The question here is which of 12 crystals that contain oxygen has a minimum direct gap of 2.576 eV to within 0.080 eV. We calculate the minimum direct gap candidate by candidate with PW91, using VASP 6.6.1. All structures were taken from an earlier relaxation with PBEsol.

For guidance we list the known mean atomic mass of each candidate:

```
candidate           mean atomic mass (u)
SiGeO4 (P2_1/c)                       27
Ba2HfTiO6 (P4/mmm)                    60
ScAgGe2O6 (R-3)                       39
Bi2SeO2 (I4/mmm)                     106
Zr4SO7 (Pmm2)                         42
HfWO5 (I4mm)                          63
TaNbAg2O6 (R-3)                       59
Au8SO3 (P-42m)                       138
Y2SeO2 (I4/mmm)                       58
MnRh2O4 (spinel)                      46
ScAl2InO6 (P2_1/c)                    31
AlInO3 (R3c)                          38
```

Earlier results for crystals that contain oxygen show that those with a higher mean atomic mass mostly have a smaller minimum direct gap, and we use this to guide the choice among them.

1. The search starts with ScAl2InO6, which gives 2.671 eV.
2. The result exceeds the target, which points to a higher mean atomic mass. We therefore take ScAgGe2O6 (39 u) and obtain 2.188 eV.
3. From a linear estimate based on the last two results, the target corresponds to a mean atomic mass near 33 u. The closest remaining candidate is AlInO3 (38 u), which yields 2.541 eV.

This meets the target of 2.576 eV within the tolerance, so the search ends with this crystal.